Calculations with r2SCAN in VASP 6.6.1 were run on 10 magnesium-doped crystals that contain nitrogen, one at a time, to find one whose substitution energy reached 2.19 eV within 0.10 eV. The table below records the change in volume per atom of the candidates, taken from earlier calculations.

```json
[
  {"candidate": "InN", "crystal structure": "wurtzite", "defect": "Mg-doped, cell of 36 atoms", "change in volume (%)": -0.95},
  {"candidate": "GaAl3N4", "crystal structure": "Pm", "defect": "Mg-doped, cell of 32 atoms", "change in volume (%)": 1.41},
  {"candidate": "Sc5InN6", "crystal structure": "P2/m", "defect": "Mg-doped, cell of 24 atoms", "change in volume (%)": -0.59},
  {"candidate": "AlN", "crystal structure": "wurtzite", "defect": "Mg-doped, cell of 36 atoms", "change in volume (%)": 1.28},
  {"candidate": "YAlN2", "crystal structure": "R-3m", "defect": "Mg-doped, cell of 28 atoms", "change in volume (%)": -2.45},
  {"candidate": "Sc5In2N7", "crystal structure": "C2/m", "defect": "Mg-doped, cell of 28 atoms", "change in volume (%)": -0.50},
  {"candidate": "GaIn5N6", "crystal structure": "P31m", "defect": "Mg-doped, cell of 36 atoms", "change in volume (%)": -0.87},
  {"candidate": "ScAlN2", "crystal structure": "Cm", "defect": "Mg-doped, cell of 24 atoms", "change in volume (%)": -0.62},
  {"candidate": "InAlN2", "crystal structure": "P3m1", "defect": "Mg-doped, cell of 36 atoms", "change in volume (%)": 0.98},
  {"candidate": "Al5InN6", "crystal structure": "Cm", "defect": "Mg-doped, cell of 36 atoms", "change in volume (%)": 1.16}
]
```

Guide for the choice: in earlier results for magnesium-doped crystals that contain nitrogen, those with a larger change in volume per atom mostly also had a higher substitution energy.

A first calculation on Mg-doped Sc5InN6 gave a substitution energy of 3.50 eV. Since the value was too high, the next candidate needed a smaller change in volume per atom. Mg-doped YAlN2, at −2.45 %, was run and gave 2.22 eV. That matched the target of 2.19 eV within the tolerance, and the search among crystals stopped here.